At which biaxial strain in the (0001) plane does the minimum direct gap of Mo2Se3S (P3m1) reach 1.504 eV, within 0.020 eV? We answer this with G0W0@PBE calculations in VASP. The crystal structures were relaxed beforehand with a different method, PBE+D3(BJ). The available settings are -1.5, -0.75, 0, +0.75 and +1.5 %, and no others can be used for a run.

Our first calculation is at 0 %. It gives 1.667 eV. The value is above the target, but one run does not show the direction. So we try +1.5 %, which gives 1.503 eV. With this, we are within the tolerance of the target, and no further runs are needed. An interpolation between the runs puts exactly 1.504 eV at roughly +1.491 %.